A band gap of 0.746 eV, within 0.090 eV, is to be found among 10 crystals that contain nitrogen. Calculations with revTPSS in VASP 6.6.1 are carried out for one candidate at a time. All calculations were performed on structures that had been relaxed with PBE beforehand.

The following table gives the mean atomic mass of the candidates, which is available before any calculation is made.

\begin{tabular}{lrr}
\hline
candidate & structure & mean atomic mass (u) \\
\hline
Sc3InBN5 & R3m & 33.1 \\
Ge3N4 & Fd-3m & 39.1 \\
Si3N4 & P6\_3/m & 20.0 \\
Ti3VC2N2 & R-3m & 30.8 \\
Ga2PN & P3m1 & 46.1 \\
Sc3Al4InN8 & R-3m & 29.4 \\
Si3Ge3N8 & Imm2 & 29.6 \\
Hf2TiN3 & P2/m & 74.5 \\
CsRbHf2Cu2N4 & I-42m & 75.8 \\
TiNbVN3 & C2/m & 39.0 \\
\hline
\end{tabular}

In earlier results for crystals that contain nitrogen, the band gap mostly falls as the mean atomic mass rises, a higher mean atomic mass going with a smaller band gap. This trend guides the selection. The first candidate is TiNbVN3, for which a band gap of 0.000 eV is obtained. The value is too low. The next candidate is therefore Sc3Al4InN8, whose mean atomic mass is lower, at 29.4 u, and for which 1.425 eV is obtained. From a straight line through the two most recent results, a mean atomic mass of about 34.0 u is expected to meet the target. The next candidate is Sc3InBN5, whose mean atomic mass of 33.1 u comes closest, and the result is 0.782 eV. With this, the crystal that was sought has been found.